The question is which of 13 zinc-doped crystals has a substitution energy of 1.1 eV, within 0.1 eV. I calculate the substitution energy for one candidate at a time with PBEsol in VASP.

The table below lists the distance to the site's neighbours of each candidate, taken from earlier calculations.

| candidate | crystal structure | defect | mean distance to neighbours (Å) |
|---|---|---|---|
| AlSb | zinc blende | Zn-doped, cell of 32 atoms | 2.615 |
| LiTiO2 | R-3m | Zn-doped, cell of 28 atoms | 2.095 |
| SrAl2Si2 | P-3m1 | Zn-doped, cell of 30 atoms | 2.537 |
| Cu4Pd | P4_2/m | Zn-doped, cell of 40 atoms | 2.603 |
| Li2O | R-3m | Zn-doped, +1.6% biaxial strain in the (111) plane, cell of 24 atoms | 2.126 |
| Al3InSb3As | R3m | Zn-doped, cell of 32 atoms | 2.590 |
| Al7Te10 | R32 | Zn-doped, cell of 34 atoms | 2.613 |
| NiPdSi | P-62m | Zn-doped, cell of 27 atoms | 2.425 |
| TiAl4Cu | I4/mmm | Zn-doped, cell of 24 atoms | 2.683 |
| Ti3Al8Mo | Imm2 | Zn-doped, cell of 24 atoms | 2.777 |
| NbAl12 | Im-3 | Zn-doped, cell of 26 atoms | 2.840 |
| ScGa2InO6 | P-3m1 | Zn-doped, cell of 30 atoms | 1.981 |
| GaN | Cmc2_1 | Zn-doped, −1.2% biaxial strain in the (11-20) plane, cell of 32 atoms | 1.994 |

I guide the choice by a trend seen in earlier results for zinc-doped crystals: those with a larger distance to the site's neighbours mostly have a lower substitution energy. I begin with Zn-doped Cu4Pd and obtain a substitution energy of −0.7 eV. Too low. The next candidate has a smaller distance to the site's neighbours: Zn-doped LiTiO2 (2.095 Å). The result is 3.2 eV. Linear estimate from the last two results: the target at a distance to the site's neighbours near 2.369 Å. The closest remaining candidate is Zn-doped NiPdSi, with 2.425 Å, and it yields 2.0 eV. Too high. The next candidate has a larger distance to the site's neighbours: Zn-doped Al3InSb3As (2.590 Å). The result is 0.1 eV. I estimate with a straight line through the last two results that the target lies at a distance to the site's neighbours of about 2.503 Å. The nearest remaining candidate, Zn-doped SrAl2Si2 (2.537 Å), gives 0.4 eV. Search closed without a match. From the results so far and the rule that guided the search, the wanted crystal should have a distance to the site's neighbours between 2.425 Å and 2.537 Å, but none of the untried candidates falls in that range. The closest result was that of Zn-doped SrAl2Si2, at 0.4 eV.